### Setting the density of NbSi4Ge2C3 (P3m1) through the pressure

Calculations with PBEsol in GPAW are used to find at which pressure the density of NbSi4Ge2C3 (P3m1) comes to 4.79 g/cm³, within 0.02 g/cm³. Calculations can be done at 0, 3, 6, 9 and 12 GPa only.

First run: 0 GPa, giving 4.69 g/cm³. The last result is too low, and pressure raises the density. The next setting is 3 GPa. It yields 4.79 g/cm³. The target is met within the tolerance, and the search is complete.